Band gap target across crystals that contain magnesium

Goal: among 9 crystals that contain magnesium, find one with a band gap of 2.45 eV, within 0.09 eV. Band gap is calculated one candidate at a time with PBE in GPAW. Geometry came from a prior r2SCAN relaxation.

Known mean atomic mass for each candidate:

| candidate | structure | mean atomic mass (u) |
|---|---|---|
| MgZnGe2O6 | C2/c | 33 |
| MgCd2Hg3Se6 | P3m1 | 110 |
| MgZnGe2O4 | Cm | 37 |
| Mg3ZnCd2Te6 | P31m | 94 |
| MgHgSe2 | P3m1 | 96 |
| MgSe | rock salt | 52 |
| Mg3ZnSe3S | Cm | 51 |
| Mg3CdTe2S2 | Cmm2 | 63 |
| MgZnCd2S4 | P3m1 | 55 |

Earlier results for crystals that contain magnesium show that a higher mean atomic mass mostly comes with a smaller band gap. This guides the choice of candidate.

The first crystal calculated is Mg3ZnSe3S, with a band gap of 2.17 eV.

Result too low. Next candidate MgZnGe2O4, mean atomic mass 37 u, lower than before. Result 1.17 eV.

MgZnGe2O4 goes the wrong way. Mean atomic mass alone does not decide the outcome. Result too low. Next candidate MgZnGe2O6, mean atomic mass 33 u, lower than before. Result 2.47 eV.

This crystal meets the target within tolerance. The search stops here.